# Finding the pressure at which CdS (zinc blende) reaches a set minimum direct gap

The task is to find the pressure at which CdS (zinc blende) has a minimum direct gap of 2.026 eV, to within 0.010 eV. I use HSE06 in PySCF for the runs. For the structures, I used the result of a relaxation with PBEsol done before these runs. The available settings are 0, 2, 4 and 6 GPa. I cannot run the calculation at any other value.

The run at 0 GPa comes first and gives 1.860 eV. Because the first run, at the end of the range, gave a value that was too low, I could only move in one direction. I chose 4 GPa and obtained 2.001 eV. Still short of the target, I go further in the same direction, to 6 GPa, which gives 2.059 eV. The search ends without a match. The target of 2.026 eV lies between the results for 4 GPa and 6 GPa, two neighbouring settings, but neither result is within the tolerance. The closest is 4 GPa, with 2.001 eV. A straight line between the two results reaches the target at about 4.9 GPa.